The aim is the pressure at which CsAu (CsCl type) has an effective hole mass of 0.092 mₑ, to within 0.006 mₑ. Calculations use PBEsol in VASP. The choice is limited to 0, 2, 4 and 8 GPa, since calculations are possible at these settings and at no others.

Starting at 0 GPa, the result is 0.137 mₑ.

The search began at the limit of the available settings, and the result there was too high. With only one direction left open, the next run took 4 GPa and returned 0.061 mₑ.

A straight line through the last two runs reaches the target at about 2.4 GPa. The nearest available setting, 2 GPa, gives 0.089 mₑ.

Since the result is within the tolerance, the search ends.

The table below lists every run described above, in the order in which they were made.

```
pressure (GPa)  hole mass (mₑ)
0                        0.137
4                        0.061
2                        0.089
```